Search over pressure for a prescribed density of Cu (fcc)

This section describes a search for the pressure at which the calculated density of Cu (fcc) equals 9.905 g/cm³ within 0.040 g/cm³. All runs used PBEsol as implemented in the unnamed plane-wave code. Runs are available at 0, 4, 8, 12 and 16 GPa and at no other settings.

A calculation at 0 GPa gives a value of 9.333 g/cm³. Given that pressure raises the density, and that the value found so far is too low, the search continues at 8 GPa. The result there is 9.740 g/cm³. A straight line through the last two runs reaches the target at about 11.2 GPa. The nearest available setting is 12 GPa, which gives 9.922 g/cm³. As this falls within the tolerance, the search stops, having taken three runs in total.